# Minimum direct gap among crystals of four elements

In this part we want to find which of 12 crystals of four elements has a minimum direct gap of 0.273 eV, within 0.040 eV. The minimum direct gap is calculated for one candidate at a time with LDA in GPAW 26.7.0. For the crystal structures we relied on a previous relaxation done with rev-vdW-DF2. For every candidate the mean atomic mass is already known, and we list it here.

| candidate | mean atomic mass (u) |
|---|---|
| Ge8Te3Se4S (Pm) | 81.99 |
| ZnPbSeS (P-6m2) | 95.90 |
| HgPI2N (Amm2) | 99.87 |
| CdSnTeSe (Pmn2_1) | 109.42 |
| AlB3P2N2 (Cm) | 18.67 |
| Al2B2AsN3 (Pmm2) | 24.07 |
| Cu2WSe2S2 (P2) | 76.14 |
| MoSiN2F4 (Amm2) | 28.51 |
| Ge2Sn2Te3Se (Pm) | 105.56 |
| SnPb2Te2Se (P3m1) | 144.55 |
| HfSnSeS3 (P3m1) | 78.73 |
| AlInBN3 (Cmcm) | 32.44 |

To pick candidates, we used a trend from earlier results for crystals of four elements. There, a higher mean atomic mass mostly comes with a smaller minimum direct gap. First we calculated AlInBN3: 1.201 eV. The result is too high. Ge2Sn2Te3Se, with a mean atomic mass of 105.56 u, is a candidate with a higher mean atomic mass, and it gives 0.365 eV. The linear estimate from the last two results is a mean atomic mass of about 113.61 u. We chose CdSnTeSe, the nearest of those left at 109.42 u, and got 0.758 eV. Against our rule of thumb, CdSnTeSe ends up further from the target. This shows that the mean atomic mass is not the only thing that counts, so we continued the search. As the result exceeds the target, we turned to a crystal with a higher mean atomic mass, namely SnPb2Te2Se (144.55 u), which yields 0.270 eV. This crystal fits the target of 0.273 eV, and the search ends after four runs.